We ask at which biaxial strain in the (0001) plane the density of AlIn2Sb2As (P3m1) reaches 5.18 g/cm³, within 0.01 g/cm³. We answer this with LDA calculations in CP2K 2026.2. Calculations are available only at 0, +1, +2 and +3 %.

The first run, at 0 %, gives 5.33 g/cm³.
The current result is too high. It is known that stretching a crystal usually lowers its density. This points to +2 %, which yields 5.18 g/cm³.
The search is complete after two runs, as this result lies within the tolerance.